# Identifying a crystal of specified mean nearest-neighbour distance among crystals that contain vanadium

Calculations with PET-OMat-S, performed in UPET for one candidate at a time, are used to find which of 12 crystals that contain vanadium has a mean nearest-neighbour distance of 2.01 Å to within 0.02 Å. The candidates are listed below together with their mean atomic mass, which is known beforehand.

| candidate | structure | mean atomic mass (u) |
|---|---|---|
| Hf3VCN3 | I4mm | 80 |
| HfVGe2 | R-3m | 94 |
| TaNbV2N4 | Pmm2 | 54 |
| V3Sb2Se3 | P-62m | 79 |
| HfNbV2O8 | C2/m | 42 |
| VWN2 | Pmn2_1 | 66 |
| VWSi2Ge2 | Amm2 | 73 |
| V4AlPd2Bi | Cm | 82 |
| Li2V3MnO8 | R3m | 25 |
| HfV2H4 | I4_1/a | 41 |
| ZrV2Co2 | I4/mmm | 62 |
| VTl2CS | P-6m2 | 101 |

The choice of candidates is guided by earlier results for crystals that contain vanadium, in which a higher mean atomic mass mostly accompanies a larger mean nearest-neighbour distance.

The search begins with HfV2H4, which gives 1.83 Å. The value is below the target. A higher mean atomic mass is therefore sought, and TaNbV2N4 (54 u) is calculated next, giving 2.14 Å. According to a linear estimate based on the last two results, the target corresponds to a mean atomic mass of about 49 u. HfNbV2O8, at 42 u, is the closest candidate remaining and gives 2.01 Å. It is thus the crystal that was sought, and the search ends here.